**Finding the pressure that gives GeSn (zinc blende) a chosen change in volume per atom**

For GeSn (zinc blende), the change in volume per atom should reach -3.1 %, within 0.3 %. The task is to find the pressure at which this happens. Each run is a PBE calculation in Quantum ESPRESSO. Results can be computed for 1.5, 3, 4.5 and 6 GPa, but not for any other setting.

The first run, at 4.5 GPa, gives -7.9 %. The result is below the target. With only one run, the direction is not yet known. A second run at 3 GPa gives -5.7 %. I drew a straight line through the last two results. It meets the target at about 1.2 GPa. The nearest setting is 1.5 GPa, which gives -3.1 %. This meets the target of -3.1 %. The answer is 1.5 GPa, with -3.1 %. It took three runs in total.